### Screening crystals of four elements for a chosen formation energy

Which of these 10 crystals of four elements has a formation energy of -1.303 eV/atom, within 0.060 eV/atom? We calculate the formation energy one candidate at a time with MACE-MPA-0 in MACE. Earlier calculations give the mean nearest-neighbour distance of each candidate. The table below lists them.

```
candidate   structure  mean nearest-neighbour distance (Å)
AlGaIn3Sb5         Cm                                2.739
Zr2SnPbO6      P4/mmm                                2.269
YSc3InN5         I4mm                                2.251
RbKSb2O6       P4/mmm                                2.194
ZrTiSeS3         Amm2                                2.470
La2MgCdAg4     P4/mmm                                3.148
Zr2ZnNi2Ge       Amm2                                2.598
Al2Ga4P3N3         Cm                                2.079
TiCuAgW          P4mm                                2.719
SrRuSO2        P4/mmm                                2.275
```

Among crystals of four elements, a larger mean nearest-neighbour distance has mostly gone with a higher formation energy in earlier results. That guides which candidate we try.

Starting with ZrTiSeS3, we get -1.233 eV/atom. Too high, which points to a smaller mean nearest-neighbour distance. SrRuSO2, at 2.275 Å, gives -1.313 eV/atom. So this crystal is the one we were looking for.